For Ta2O5 (Cmmm), I'm looking for the biaxial strain in the (001) plane that gives a mean nearest-neighbour distance of 1.9800 Å ± 0.0020 Å, using PBE in VASP. The settings we could run are 0, +1.5, +3 and +4.5 %. Nothing in between was computed.

Starting point 0 %, result 1.9491 Å. The value so far is too low. Since stretching a crystal usually moves its atoms apart, the next run goes to +3 %, which gives 1.9792 Å. This one is inside the tolerance, and the search ends with two runs.